At which biaxial strain in the (0001) plane does the in-plane stress of TaMoS4 (P-6m2) come to -7.37 GPa, within 0.70 GPa? Calculations with PBE+D3(BJ) in VASP answer the question. The data set contains runs at -2.4, -1.2, +1.2 and +2.4 % only.

The search begins at +2.4 %, which gives 6.02 GPa. Because the value is too high and more stretching needs more tensile stress, the search chooses -1.2 % next. That run returns -3.42 GPa. The last two runs, joined by a straight line, point to about -2.7 %. The closest available setting, -2.4 %, gives -7.13 GPa. That matches the target of -7.37 GPa within the tolerance, and the search ends after three runs.